Calculations with PBEsol in VASP were used to find the pressure at which the minimum optical phonon frequency of Al2O3 (R-3c) is 307 cm⁻¹, within 1 cm⁻¹. There are no runs outside 0, 1.5, 3 and 6 GPa, so intermediate settings cannot be checked.

At 0 GPa the result is 300 cm⁻¹. Result of the first run is too low, and it was taken at the outermost setting. The search therefore continues on the only side left, with 1.5 GPa, giving 304 cm⁻¹. The last two runs, joined by a straight line, reach the target at roughly 2.6 GPa. At 3 GPa, the nearest possible setting, the result is 307 cm⁻¹. The target was 307 cm⁻¹, and this result is within the tolerance, which ends the search.